# BaAlGeH (P3m1): finding the pressure that gives a target transverse speed of sound

At which pressure does the transverse speed of sound of BaAlGeH (P3m1) come to 2.967 km/s, within 0.010 km/s? We answered this with PBEsol calculations in Quantum ESPRESSO. Only 0, 2, 4 and 8 GPa are available as settings for the runs.

Starting at 0 GPa, we obtain 2.894 km/s. The first run, at one end of the range of settings, gave a value below the target. All remaining settings lay on one side of it. We therefore ran 2 GPa next, which gave 2.969 km/s. The target is reached at 2 GPa, with 2.969 km/s. In total we made two runs.